This section identifies which of 9 crystals that contain cobalt reaches a net spin moment per atom of 0.8 μB to within 0.1 μB. Each candidate is calculated in turn with SCAN in GPAW 26.7.0. The geometries entering these calculations had been relaxed with PBE. Earlier calculations give the density of states near the Fermi level for every candidate, as listed in the following table.

```
candidate  structure  DOS within 0.2 eV of the Fermi level (states/eV per atom)
VFeCoGe        F-43m                                                        0.3
CoNiSi2         Pmm2                                                        0.2
FeCo       CsCl type                                                        0.3
TiCo       CsCl type                                                        0.5
Co4Ni3Mo       P-4m2                                                        0.8
AlCoAg          P3m1                                                        0.4
CoRh          P4/mmm                                                        1.0
Al3CoNiIr       P3m1                                                        0.3
Li2HfCoP2      P-4m2                                                        0.2
```

Earlier results for crystals that contain cobalt link a higher density of states near the Fermi level to a larger net spin moment per atom in most cases, and the candidates are chosen accordingly.

We start with CoNiSi2, which gives 0.1 μB. Being below the target, the result calls for a higher density of states near the Fermi level. The next candidate, TiCo at 0.5 states/eV per atom, gives 0.4 μB. Since the result falls short of the target, the next candidate has a higher density of states near the Fermi level. This is Co4Ni3Mo (0.8 states/eV per atom), which gives 0.8 μB. This crystal meets the target, and no further candidates are examined.